# MnRuP2 (P2_1/m): setting the density by varying the biaxial strain in the (100) plane

A density of 7.869 g/cm³, within 0.020 g/cm³, is targeted for MnRuP2 (P2_1/m) by varying the biaxial strain in the (100) plane. All runs were made in GPAW with PBEsol. Apart from -4.5, -3, -1.5 and 0 %, no settings are accessible to the runs.

Starting at 0 %, the result is 7.472 g/cm³. The value so far is too low. Since stretching a crystal usually lowers its density, the next run uses -1.5 %, which gives 7.612 g/cm³.

A linear estimate from the last two runs puts the target at about -4.3 %. The closest setting available, -4.5 %, was used and gives 7.880 g/cm³. With this, the tolerance is satisfied and the search was stopped.